Here we search for the thickness of a film with (11-20) faces that brings the electron affinity of Al2SbAs (R3m) to 4.32 eV, to within 0.03 eV. Each trial is a calculation with HSE06 in VASP. The geometry of each crystal was taken from a previous relaxation, which used LDA as its method. Only 6.2, 10.4, 14.6 and 18.7 Å are available as settings for the runs, and any answer must be chosen from among them.

A first run at 14.6 Å gives us 4.26 eV. The value falls short of the target, but we need a second point to see the trend. At 18.7 Å we obtain 4.14 eV.

The direction of the last step was wrong, so we switch to the other side with a run at 10.4 Å. This yields 4.33 eV. That result is close enough to the target, 4.32 eV, and the search ends after three runs.

It helps to see the runs side by side, so the table that follows collects them in the order we ran them.

| thickness (Å) | electron affinity (eV) |
|---|---|
| 14.6 | 4.26 |
| 18.7 | 4.14 |
| 10.4 | 4.33 |